Calculations with PBE0@PBE, performed in GPAW, are used to determine the thickness of a film with (11-20) faces at which MgGeN2 (P3m1) attains a band gap of 2.777 eV, to within 0.030 eV. These calculations start from structures that had already been relaxed with PBEsol. The set of settings at which calculations were possible is limited to 6.4, 9.6, 12.8 and 16 Å.

The first calculation, at 12.8 Å, gives 2.632 eV. As the value is too low and the direction of change is not yet known, a further calculation is performed at 6.4 Å. It gives 3.059 eV. The target falls between the values found at 6.4 Å and 12.8 Å. An intermediate setting, 9.6 Å, is chosen next and gives 2.780 eV. Since this agrees with the target of 2.777 eV to within the tolerance, the search concludes after three runs.

The runs described above are collected in the following table, in the order in which they were carried out.

| thickness (Å) | band gap (eV) |
|---|---|
| 12.8 | 2.632 |
| 6.4 | 3.059 |
| 9.6 | 2.780 |